The aim is to find, among 11 sheets that contain tin, a crystal whose minimum direct gap is 1.67 eV within 0.09 eV. We calculate one candidate after another, using PBE+D3 in CP2K 2026.2.

The table below gives the mean nearest-neighbour distance for each candidate, as obtained in earlier calculations.

| candidate | form | mean nearest-neighbour distance (Å) |
|---|---|---|
| SnSeS | 3 layers | 2.67 |
| ZnSn3O4 | single layer | 2.13 |
| SnS2 | 5 layers | 2.61 |
| Sn2Se3S | 2 layers | 2.70 |
| BaSnF4 | single layer | 2.37 |
| ZnSn2O3 | single layer | 2.12 |
| SnO | 4 layers | 2.27 |
| ZnSnBr6 | 3 layers | 2.65 |
| ZnSnO2 | single layer | 2.09 |
| SnSe2 | 2 layers | 2.76 |
| CdSnO2 | single layer | 2.24 |

Earlier results for sheets that contain tin show that those with a larger mean nearest-neighbour distance mostly have a smaller minimum direct gap, and we use this to guide the choice. Starting with ZnSnO2, we get 3.30 eV. The value is too high. BaSnF4 has a larger mean nearest-neighbour distance, namely 2.37 Å, so it comes next, giving 4.53 eV. With BaSnF4, the result went away from the target, contrary to the rule of thumb. Clearly the mean nearest-neighbour distance is not the whole story, but we continue. To bring the result down, we choose SnSe2, whose mean nearest-neighbour distance is larger at 2.76 Å. The calculation gives 0.94 eV. The straight line through the last two results meets the target at a mean nearest-neighbour distance of about 2.68 Å, so SnSeS, with 2.67 Å, comes next. It gives 1.08 eV. Too low, so we move to a smaller mean nearest-neighbour distance and try SnS2 (2.61 Å). Its result is 1.62 eV. The value agrees with the target within the tolerance, and the search is complete after five runs.